**A search through crystals that contain indium for a given maximum zone-centre phonon frequency without LO shift**

The task is to pick out, among 11 crystals that contain indium, one with a maximum zone-centre phonon frequency without LO shift of 561.15 cm⁻¹, within 20.00 cm⁻¹. Each candidate is calculated in turn with PET-OMAD-S in UPET.

What earlier calculations tell us about the bulk modulus of the candidates is summarised in this table.

| candidate | structure | bulk modulus (GPa) |
|---|---|---|
| AlGa2In3N6 | P3m1 | 152.44 |
| Al2Ga2InSb5 | Cm | 47.87 |
| Ga2In5As6N | R3m | 60.30 |
| In2Pt | antifluorite | 98.58 |
| In3AsP2 | P3m1 | 61.11 |
| Al2InN3 | P3m1 | 169.67 |
| Na2LiInP2 | P-4m2 | 38.98 |
| YInCu2 | Heusler | 90.39 |
| Sc2InN3 | I4/mmm | 190.82 |
| Ga2InAs3 | Imm2 | 58.68 |
| GaIn2N3 | P-3m1 | 181.46 |

Among crystals that contain indium, the bulk modulus and the maximum zone-centre phonon frequency without LO shift tend to rise together in earlier results, so a higher bulk modulus points to a higher maximum zone-centre phonon frequency without LO shift. This helps decide where to look.

The first candidate is Ga2In5As6N, and its maximum zone-centre phonon frequency without LO shift comes out at 493.35 cm⁻¹. The result falls short, which calls for a crystal with a higher bulk modulus. The choice falls on YInCu2, at 90.39 GPa, and the calculation gives 190.73 cm⁻¹. Against expectation, YInCu2 takes the value away from the target. The bulk modulus alone cannot decide the matter, and the search goes on. Being too low, the result points towards a higher bulk modulus, so GaIn2N3 is tried next. Its bulk modulus is 181.46 GPa, and it yields 540.02 cm⁻¹. A straight line through the last two results puts the target at a bulk modulus of about 186.97 GPa. Of the crystals left, Sc2InN3 comes closest with 190.82 GPa, and it gives 572.19 cm⁻¹. With that, the target of 561.15 cm⁻¹ is met within the tolerance, and the search has found its crystal after four runs.